The lattice parameter a of CoMo2 (fluorite) as a function of the pressure

This part of the report searches for the pressure that gives CoMo2 (fluorite) a lattice parameter a of 5.596 Å, within 0.002 Å, based on calculations with LDA in SIESTA 5.4.2. Only the settings 0, 1.5, 3, 4.5 and 6 GPa were available for the runs.

A first run was made at 3 GPa and gave 5.613 Å. Physics gives a clear hint here: pressure usually shortens the lattice parameters. With the value too high, the next setting to try was 6 GPa, and it produced 5.592 Å. Because the target falls between the values at 3 GPa and 6 GPa, I ran the next calculation at 4.5 GPa, in between, and obtained 5.602 Å. Neither 4.5 GPa nor 6 GPa meets the tolerance, although the target of 5.596 Å lies between their results and the two settings are neighbours. The closest result is 5.592 Å, from 6 GPa. Drawing a straight line between both results gives about 5.4 GPa for the target.